Our task is to find, among 12 crystals that contain arsenic, a crystal whose volume per atom is 21.0 Å³, within 0.6 Å³. We use SevenNet-0 in SevenNet and calculate one candidate after another.

The table below lists the mean atomic mass of each candidate, which we already know.

```json
[
  {"candidate": "Al3AsN2", "structure": "P3m1", "mean atomic mass (u)": 31},
  {"candidate": "SrCaNi4As4", "structure": "C2/m", "mean atomic mass (u)": 66},
  {"candidate": "Sr3As2O8", "structure": "R-3m", "mean atomic mass (u)": 42},
  {"candidate": "CaMgAsI", "structure": "Pmm2", "mean atomic mass (u)": 67},
  {"candidate": "Ga5As4P", "structure": "Imm2", "mean atomic mass (u)": 68},
  {"candidate": "GaInAs2", "structure": "R3m", "mean atomic mass (u)": 84},
  {"candidate": "PtAs2", "structure": "Pa-3", "mean atomic mass (u)": 115},
  {"candidate": "In3TlAs4", "structure": "P3m1", "mean atomic mass (u)": 106},
  {"candidate": "CaGaAsO", "structure": "P6_3mc", "mean atomic mass (u)": 50},
  {"candidate": "Zn2GeSnAs4", "structure": "Ama2", "mean atomic mass (u)": 78},
  {"candidate": "Na2MnZnAs2", "structure": "P-4m2", "mean atomic mass (u)": 53},
  {"candidate": "Ga2In2SbAsP2", "structure": "Pmm2", "mean atomic mass (u)": 78}
]
```

We can use a trend seen in earlier results for crystals that contain arsenic. Those with a higher mean atomic mass mostly have a larger volume per atom, which tells us where to look.

Our first candidate, Ga2In2SbAsP2, gives 26.4 Å³.

That is too high, so next we try a crystal with a lower mean atomic mass: Na2MnZnAs2, whose mean atomic mass is 53 u. It gives 20.9 Å³.

This is the one we were after, with the target of 21.0 Å³ met, and the search ends after two runs.